Objective: find the thickness of a hydrogen-capped film with (110) faces at which the minimum direct gap of SiGe (zinc blende) reaches 1.42 eV within 0.03 eV. Each run is a PBEsol calculation in Quantum ESPRESSO 7.5. Runs are available only at the following settings: 5.9, 7.9, 9.8 and 11.8 Å.

The first run is made at 7.9 Å and gives 1.15 eV. This is below the target. One run does not show in which direction to move, so a second run is made at 5.9 Å. It gives 1.44 eV. This meets the target within the tolerance, which concludes the search.